Adjusting the share of Si replaced by P to reach a set lattice parameter a in Si (diamond)

At which share of Si replaced by P does the lattice parameter a of Si (diamond) come to 5.4193 Å, within 0.0010 Å? This was determined from r2SCAN calculations performed in the unnamed plane-wave code. Runs are available at 0, 1.85, 3.12 and 6.25 % and at no other settings.

The search started at 1.85 %, where the value obtained was 5.4369 Å. The value is too high, and one point alone does not indicate the direction of the trend. A second run at 3.12 % gave 5.4287 Å.

Since the step did not go far enough, the next point was taken beyond it, at 6.25 %, giving 5.4189 Å. With this value inside the tolerance, the search was concluded. Interpolating the results, a value of exactly 5.4193 Å would be expected at approximately 6.12 %.